Search over thickness of a film with (110) faces for a chosen minimum direct gap of BN (zinc blende)

Goal: find the thickness of a film with (110) faces that brings the minimum direct gap of BN (zinc blende) to 3.23 eV, give or take 0.01 eV. Method: WC, code: GPAW. We did not relax the structures again here. They come from an earlier relaxation with PBEsol. Calculations can be done at 5.1, 7.6, 10.2 and 12.7 Å, and at no other setting.

Our first setting is 7.6 Å. It gives 2.99 eV. Too low, but one point says nothing about the direction. A second run at 10.2 Å gives 2.96 eV. Going the other way this time, we run at 5.1 Å and obtain 3.22 eV. The result lies within the tolerance, and we stop the search at this point.